Using PET-MAD-S 1.6 in UPET 0.3.1, the biaxial strain in the (111) plane is varied until the mean nearest-neighbour distance of NaBr (rock salt) lies within 0.002 Å of 2.992 Å. Runs are possible at 0, +1, +2 and +3 % only, so the answer has to be one of these settings.

With the setting at 0 %, the first result is 2.975 Å.
The value so far is too low. Since stretching a crystal usually moves its atoms apart, the next setting is +2 %, which gives 2.998 Å.
Since the results at 0 % and +2 % bracket the target, +1 % is tried next and gives 2.987 Å.
None of the settings meets the tolerance. The results for +1 % and +2 %, which are neighbours, lie on either side of 2.992 Å. Closest is +1 % with 2.987 Å, and linear interpolation between the two places the target near +1.5 %.